Exercise: at which biaxial strain in the (001) plane does the mean nearest-neighbour distance of Ni7PdSi4Ge4 (Pm) reach 2.350 Å, within 0.001 Å? We answer this with calculations using MACE-MPA-0 in MACE. The allowed settings are 0, +0.75, +1.5 and +2.25 %. We cannot run a calculation at any other setting.

We start at 0 %. The result is 2.338 Å. The value so far is too low. We know that stretching a crystal usually moves its atoms apart. So the next setting is +1.5 %, on the side this points to. It gives 2.346 Å. A linear estimate from the last two runs gives about +2.25 %. The nearest available setting is +2.25 %. There we get 2.350 Å. The result lies within the tolerance. We are done after three runs.

The next table sums up every run described above. The order is the order of the runs.

```
strain (%),mean nearest-neighbour distance (Å)
0,2.338
1.5,2.346
2.25,2.350
```